Goal: a mean nearest-neighbour distance of 2.5373 Å for LaCo2As2 (I4/mmm), within 0.0020 Å, by adjusting the biaxial strain in the (001) plane. All runs use SevenNet-0 in SevenNet 0.13.0. In this workflow I am limited to the settings -1.5, 0, +1.5 and +3 %.

At 0 %, the first calculation yields 2.5210 Å. So far the result has been too low. Stretching a crystal usually moves its atoms apart, which is why I chose +1.5 % for the next run. The result was 2.5326 Å. That moved toward the target without reaching it. I continue in the same direction to +3 % and get 2.5434 Å. Neither +1.5 % nor +3 % is close enough, although the target of 2.5373 Å lies between their results and no setting sits between them. The better of the two is +1.5 % at 2.5326 Å. Drawing a straight line between the two results, I estimate about +2.2 %.